Search over pressure for a target lattice parameter a in TaAlCu (Amm2)

We look for the pressure that gives TaAlCu (Amm2) a lattice parameter a of 7.943 Å, to within 0.005 Å, using PET-OMAD-S in UPET 0.3.1. We can run the calculations only at 0, 2, 4 and 6 GPa.

First run at 0 GPa: 8.006 Å. The value so far is too high. Since pressure usually shortens the lattice parameters, the next run moves to 2 GPa, which gives 7.974 Å.

The linear estimate from the last two runs points to 3.9 GPa. We run at 4 GPa, the closest setting we have, and get 7.944 Å. This is within the tolerance, so the search stops here.